Finding the pressure that gives GaCuO2 (R3m) the wanted lattice parameter c

At which pressure does the lattice parameter c of GaCuO2 (R3m) reach 15.5613 Å, within 0.0300 Å? We answer this with calculations using PBE in VASP 6.6.1. We can only run the calculations at the following settings: 0, 1.5, 3 and 6 GPa. Values in between are not available.

We start at 3 GPa and get 15.7758 Å. So far the value is too high. Here some physics helps: pressure usually shortens the lattice parameters. Following that, we try 6 GPa and get 15.5477 Å. This result is within the tolerance, and we are done after two runs.